### Search among crystals of three elements for a specified band gap

This section searches 9 crystals of three elements for one with a band gap of 1.419 eV within 0.200 eV. Each candidate's band gap is calculated in turn with HSE06, using the unnamed plane-wave code. The geometries used here are not relaxed with the same method as the properties. They come from an earlier relaxation with PBE. The table below lists the known mean atomic mass of each candidate.

```
candidate  structure  mean atomic mass (u)
La2NiS4       I4/mmm                  66.4
Zr3Hf3N8        Imm2                  65.8
InBSb2         P-4m2                  92.3
NaNbO3           R-3                  32.8
Zr4HfO10        I4/m                  46.9
PbTiO3          Amm2                  60.6
ZnGeSb2          R3m                  95.4
ScAl3C3     P6_3/mmc                  23.1
Li2GaSb      Heusler                  51.3
```

Earlier results for crystals of three elements show that those with a higher mean atomic mass mostly have a smaller band gap, and this guides the choice of candidates.

Li2GaSb is taken first, and its band gap is 0.183 eV. This is too low, so a crystal with a lower mean atomic mass comes next: NaNbO3, whose mean atomic mass is 32.8 u. It gives 5.609 eV. Drawing a straight line through the two latest results gives a mean atomic mass of about 47.1 u. Zr4HfO10, with 46.9 u, is the nearest of those remaining and gives 4.990 eV. The search ends without a match. Judging by the results so far and the rule used to guide the search, the sought crystal should have a mean atomic mass between 46.9 u and 51.3 u, yet none of the untried candidates falls within that range. The closest result was that of Li2GaSb, at 0.183 eV.